Which of 11 crystals of space group Fmm2 that contain platinum has a mean nearest-neighbour distance of 2.42 Å, within 0.01 Å? The mean nearest-neighbour distance is calculated with PBEsol in VASP 6.6.1, one candidate at a time. Already available for all candidates is the mean atomic mass:

| candidate | mean atomic mass (u) |
|---|---|
| Co2NiPtB2 | 65.54 |
| Rb2Pt3Se2S2 | 108.69 |
| Al3Cu2Pt | 67.19 |
| PtRh7 | 114.43 |
| Fe2CoNi2Pt3 | 109.16 |
| Co7Pt | 75.95 |
| Al3Ni2Pt | 65.57 |
| PtRu7 | 112.82 |
| CoNi12PdPt2 | 78.74 |
| MnFe4Ni8PdPt2 | 77.78 |
| Fe4Co6NiPt | 69.23 |

For crystals of space group Fmm2 that contain platinum, earlier results link a higher mean atomic mass mostly to a larger mean nearest-neighbour distance. The next candidate is picked accordingly.

The first candidate is MnFe4Ni8PdPt2, with a mean nearest-neighbour distance of 2.49 Å. Too high. Next is Al3Cu2Pt, whose mean atomic mass is lower (67.19 u). Result: 2.44 Å. The result is too high. Co2NiPtB2, with the lower mean atomic mass of 65.54 u, follows and gives 2.15 Å. Below the target, so a higher mean atomic mass is needed: Al3Ni2Pt, at 65.57 u, gives 2.42 Å. This is the crystal sought. The search took four runs.